# Looking through crystals of two elements for the right effective hole mass

This example shows how to search 10 crystals of two elements for an effective hole mass of 0.826 mₑ, to within 0.080 mₑ, by calculating the effective hole mass of one candidate at a time with PBEsol in GPAW.

Earlier calculations provide the following values of the band gap for the candidates.

```
candidate  structure  band gap (eV)
Si3C5          P-43m           1.23
SrF2        fluorite           6.87
CsI        CsCl type           3.84
Te8O              C2           0.30
NaF        rock salt           6.19
BeS2            Cccm           0.93
Ru2Si3          Pbcn           0.53
NaBr       rock salt           4.08
Nb2O5           C2/c           2.57
PbF2            Pnma           4.15
```

A helpful pattern from earlier results on crystals of two elements is that a larger band gap usually comes with a larger effective hole mass. We follow it when choosing. The first candidate is PbF2. Its effective hole mass comes out as 1.643 mₑ. Too high. Following the rule of thumb, we move to a smaller band gap and try Nb2O5 (2.57 eV), which gives 3.399 mₑ. This time the rule of thumb fails: Nb2O5 is further from the target than before. So band gap is not all that counts, and we keep going. We are above the target, so we go to Te8O, whose band gap is smaller at 0.30 eV. This gives 0.788 mₑ. The result is near enough to 0.826 mₑ, and this crystal is the one we wanted.